Using VASP with AM05, I looked for the biaxial strain in the (001) plane at which the density of RbSr3AsSe2 (P4/mmm) came to 4.005 g/cm³, allowing a deviation of 0.010 g/cm³. Runs were possible at -3, -2, -1 and 0 % and at no other settings.

My first run was at 0 %. It gave 3.793 g/cm³. The result so far was too low, and stretching a crystal usually lowers its density. That pointed to -2 % as the next setting, which gave 3.934 g/cm³. From a linear estimate based on the last two runs, the target lay at about -3.0 %. I used -3 %, the nearest setting available, and got 4.007 g/cm³. That was within the tolerance of the target, so the search stopped there.

Here are all the runs described above, in the order I ran them:

\begin{tabular}{lr}
\hline
strain (\%) & density (g/cm³) \\
\hline
0 & 3.793 \\
-2 & 3.934 \\
-3 & 4.007 \\
\hline
\end{tabular}